## The biaxial strain in the (001) plane at which In3Sn2 (Fmmm) reaches the volume per atom I was after

My question here is simple: what biaxial strain in the (001) plane brings the volume per atom of In3Sn2 (Fmmm) to 26.164 Å³, give or take 0.010 Å³? To find out, I ran PBEsol calculations in VASP 6.6.1. I could only run the calculations at 0, +0.8, +1.6 and +2.4 %, so the answer has to come from those settings.

I began with 0 %, which gives 25.964 Å³.

So far the value was too low. It is well established that stretching a crystal usually gives it more volume, so the next setting to try was +1.6 %, and it gave 26.171 Å³. This falls within the tolerance, and I stopped there.